Which of 9 crystals of two elements had a minimum direct gap of 2.05 eV, within 0.10 eV? We calculated one candidate after another with LDA in GPAW 26.7.0 with local orbitals. All structures had first been relaxed with PBE. The table gives the mean atomic mass of each candidate, known in advance.

```
candidate    structure  mean atomic mass (u)
Nb2O5             Cmmm                  38.0
HfO2          P4_2/nmc                  70.2
Nb2O5             Pbam                  38.0
GeO2            P3_121                  34.9
MgTe          wurtzite                  76.0
CdTe       zinc blende                 120.0
TlI          rock salt                 165.6
FeS2              Pnnm                  40.0
SiO2            Pna2_1                  20.0
```

The choice was guided by earlier results for crystals of two elements: a higher mean atomic mass mostly went with a smaller minimum direct gap. For the first candidate, GeO2, the minimum direct gap came out as 3.15 eV. The value exceeded the target, so we moved to a higher mean atomic mass and took HfO2 (70.2 u), which gave 4.49 eV. The step to HfO2 led away from the target, against expectation, so the mean atomic mass did not tell the whole story. The search continued. Since the result was too high, we chose TlI, with a higher mean atomic mass of 165.6 u. It gave 2.09 eV. This was the crystal the search had been looking for, found after three runs.